Here is our question. Which of 16 crystals that contain selenium has a minimum direct gap of 2.2 eV, within 0.1 eV? We calculate the minimum direct gap for one candidate at a time, using r2SCAN+rVV10 in VASP. The crystal structures were relaxed before these calculations. This was done with another method, r2SCAN. The mean atomic mass does not need to be calculated. The table below gives it for every candidate.

```
candidate      structure  mean atomic mass (u)
MgZnSe2              R3m                 61.91
Al4SeC2S             I-4                 30.37
ZnSe              P6_3mc                 72.18
Ga2In2Te3Se         Fmm2                103.86
Sn2SeO3             R-3m                 60.73
ZnCd5SeS5             P2                 72.23
Zn4PbTe4Se           R3m                105.81
CdSe         zinc blende                 95.69
Pb6Te2SeS3          C2/m                139.46
Y2Si2Se7            C2/m                 71.53
Pb4TeSe3            Cmmm                149.16
In4TeSe2S             Cm                 97.11
Cd2TeSe             P3m1                107.85
Cd2SeS              Pmmn                 83.96
Ca5SeS4             C2/m                 40.76
GeSnTeSe             R3m                 99.48
```

Earlier results for crystals that contain selenium show a trend. Those with a higher mean atomic mass mostly have a smaller minimum direct gap. We use this to guide our choice.

1. The search starts at CdSe. There the minimum direct gap is 1.0 eV.
2. This result is too low. So we pick a crystal with a lower mean atomic mass. We choose Ca5SeS4, whose mean atomic mass is 40.76 u. It gives 3.1 eV.
3. A linear estimate from the last two results places the target near a mean atomic mass of 64.30 u. The closest remaining candidate is MgZnSe2, at 61.91 u, giving 2.2 eV.

That is a match. The crystal meets the target of 2.2 eV, and the search ends after three runs.